A crystal with a Young's modulus of 119 GPa (tolerance 5 GPa) is sought among 13 crystals that contain magnesium. Each candidate is calculated in turn, using MACE-MPA-0 in MACE 0.3.16.

From earlier calculations, the mean nearest-neighbour distance is available for every candidate. These values are tabulated below.

```
candidate    structure  mean nearest-neighbour distance (Å)
Mg8TeSe3S4        P3m1                                 2.53
Mg2Zn2TeSe3        R3m                                 2.57
Mg2Zn2CdTe5       Imm2                                 2.76
Mg3Cu5SeS7        P3m1                                 2.34
MgHf2O5           Cmcm                                 2.03
Mg6TeSeO12         R-3                                 1.93
Mg2ZnCd3O6        C2/m                                 2.22
Ba2MgTeO6        Fm-3m                                 2.18
MgScGa3CdO8        R3m                                 2.04
Mg3Si2GeSb6       P31m                                 2.65
MgCuO2          Pmn2_1                                 1.97
MgZnPt6O8         Pm-3                                 2.11
Lu2MgGa        Heusler                                 3.11
```

In earlier results for crystals that contain magnesium, the Young's modulus is mostly lower where the mean nearest-neighbour distance is larger. This was taken as a guide for the search among crystals that contain magnesium.

Starting with Mg2Zn2CdTe5, a Young's modulus of 39 GPa is obtained. Since the result is too low, Mg3Cu5SeS7 follows, its mean nearest-neighbour distance being smaller at 2.34 Å. It gives 46 GPa. This is too low, so a crystal with a smaller mean nearest-neighbour distance is taken next: Mg6TeSeO12, with 1.93 Å. It gives 180 GPa. Linear estimate: mean nearest-neighbour distance about 2.12 Å. The closest remaining candidate is MgZnPt6O8, at 2.11 Å. Result: 119 GPa. With this result the search ends, since this crystal is the one being looked for.